Searching crystals of four elements for a target net spin moment per atom

Which of 9 crystals of four elements has a net spin moment per atom of 1.06 μB, within 0.04 μB? The net spin moment per atom is calculated with SCAN in VASP, one candidate at a time. Before these calculations, all structures had been relaxed with rev-vdW-DF2.

Earlier calculations give the density of states near the Fermi level of each candidate, as listed below.

```
candidate  structure  DOS within 0.2 eV of the Fermi level (states/eV per atom)
InFePI          P4mm                                                       0.63
FeCuTeO       P4/nmm                                                       0.64
VWTeSe3         P3m1                                                       0.18
FeCuSO        P4/nmm                                                       0.52
VWSeS3          P3m1                                                       0.18
TiSiSnC          R3m                                                       0.49
VMoSe2S2       P-6m2                                                       0.29
VGe2SbTe5       P3m1                                                       0.38
CrWSb2Cl2      P-6m2                                                       0.86
```

Earlier results for crystals of four elements link density of states near the Fermi level and net spin moment per atom: where the density of states near the Fermi level is higher, the net spin moment per atom is mostly larger. This rule guides the search.

The first candidate is TiSiSnC, and its net spin moment per atom comes out as 0.13 μB.

That lies below the target. Choosing a higher density of states near the Fermi level leads to FeCuTeO, at 0.64 states/eV per atom, which gives 1.06 μB.

This crystal is the one that was looked for, so the search ends here.